### Si2Ge3 (R3m): the mean nearest-neighbour distance as a function of the biaxial strain in the (0001) plane

This search looks for the biaxial strain in the (0001) plane at which the mean nearest-neighbour distance of Si2Ge3 (R3m) equals 2.394 Å, with a tolerance of 0.001 Å. The calculations are done with PBE in VASP. Only the settings -2.4, -1.6, -0.8 and 0 % can be computed.

The first run, at 0 %, gives 2.422 Å. The value so far is too high. Since stretching a crystal usually moves its atoms apart, the next setting is -0.8 %. It gives 2.414 Å. By a linear estimate from the two most recent runs, the target lies at about -2.80 %. At -2.4 %, the nearest available setting, the result is 2.395 Å. The target was 2.394 Å. This result is within the tolerance, so no further run is needed.

All runs are collected in the following table, in chronological order.

| strain (%) | mean nearest-neighbour distance (Å) |
|---|---|
| 0 | 2.422 |
| -0.8 | 2.414 |
| -2.4 | 2.395 |